For SiSnC2 (P-4m2), the biaxial strain in the (100) plane is varied until the mean nearest-neighbour distance reaches 1.9813 Å within 0.0010 Å. All runs use PBEsol in VASP 6.6.1. The workflow accepts -1, -0.5, 0, +0.5 and +1 % as settings and no others.

The search starts at +0.5 %, where the result is 1.9859 Å. -0.5 % is chosen next because the value is too high and stretching a crystal usually moves its atoms apart. The calculation returns 1.9755 Å. The linear estimate from the last two runs is about +0.06 %. The run at 0 %, the closest available setting, gives 1.9819 Å. With this result inside the tolerance, the workflow finishes after three runs.

For reference, the runs described above appear below in the order of execution.

| strain (%) | mean nearest-neighbour distance (Å) |
|---|---|
| 0.5 | 1.9859 |
| -0.5 | 1.9755 |
| 0 | 1.9819 |